Our question is at what biaxial strain in the (0001) plane the Poisson's ratio of ZnO (wurtzite) reaches 0.384, allowing a tolerance of 0.001. To answer it, we run calculations with PBEsol in Quantum ESPRESSO. Only -1, 0, +1 and +2 % are available as settings for the runs, and any answer must be chosen from among them.

At 0 %, the starting point of the search, the result is 0.377. That lies below the target, and one run alone cannot tell us the direction. A second run at -1 % gives 0.384. The result lies within the tolerance, which means the search is finished. Reaching 0.384 took two runs.